We want the mean nearest-neighbour distance of Cr3Si (Pm-3n) to be 2.3137 Å, give or take 0.0009 Å. The setting we change is the biaxial strain in the (001) plane. Each run is an r2SCAN calculation in VASP 6.6.1. The calculations can be done at 0, +1, +2 and +3 %. No other settings are available.

The first run, at 0 %, gives 2.3022 Å.

The last value was too low. Since stretching a crystal usually moves its atoms apart, the right move is toward +2 %. The result there is 2.3139 Å.

Good, that is within the tolerance. No more runs are needed.

Between the runs, interpolation gives about +1.97 % for exactly 2.3137 Å.